### A target work function among films that contain silicon

We search 12 films that contain silicon for a work function of 4.706 eV, within 0.050 eV, calculating one candidate after another with LDA as implemented in VASP.

The table below summarizes what earlier calculations give for the mean nearest-neighbour distance of each candidate.

| candidate | crystal structure | film | mean nearest-neighbour distance (Å) |
|---|---|---|---|
| MoSiGe(110) | I4mm | 4.6 Å | 2.505 |
| W3Si4Ge2(001) | C2/m | 13.7 Å | 2.548 |
| ZrPtSi2(100) | Pmn2_1 | 4.1 Å | 2.490 |
| TiTaSi4(010) | P2_1/m | 5.3 Å | 2.462 |
| Ni2PdPtSi2(11-20) | P3m1 | 5.8 Å | 2.311 |
| SrSi2(110) | I4_1/amd | 6.1 Å | 2.576 |
| PdSi(001) | Pnma | 9.1 Å | 2.402 |
| NiSi2(111) | fluorite | 12.4 Å | 2.301 |
| Ce2SiGe(100) | Pmn2_1 | 3.9 Å | 2.682 |
| WSi2(001) | I4/mmm | 11.7 Å | 2.547 |
| Hf2Si(101) | I4/mcm | 4.0 Å | 2.676 |
| W2MoSi5Ge(010) | Fmm2 | 6.8 Å | 2.521 |

The choice is guided by earlier results for films that contain silicon: those whose mean nearest-neighbour distance is larger mostly have a work function that is smaller. Starting with PdSi(001), the calculation gives 4.883 eV. That is too high, so we turn to a crystal with a larger mean nearest-neighbour distance: TiTaSi4(010), whose mean nearest-neighbour distance is 2.462 Å. It gives 4.763 eV. A linear estimate from the last two results points to a mean nearest-neighbour distance near 2.490 Å. The nearest remaining candidate is ZrPtSi2(100), at 2.490 Å, which yields 4.706 eV. This crystal fits the target of 4.706 eV, which ends the search.